### Reaching a set mean nearest-neighbour distance in PbCO3 (Pnma) by varying the biaxial strain in the (001) plane

I looked for the biaxial strain in the (001) plane at which the mean nearest-neighbour distance of PbCO3 (Pnma) hits 1.5684 Å (tolerance 0.0004 Å), using PBE in CP2K 2026.2. Runs are only available at -1, 0, +1 and +2 %.

First run at +2 %, result 1.5659 Å. Since the starting run used an extreme setting and fell short, everything left lies on one side of it. +1 % is next and gives 1.5683 Å. That is within the tolerance, so the search stops here.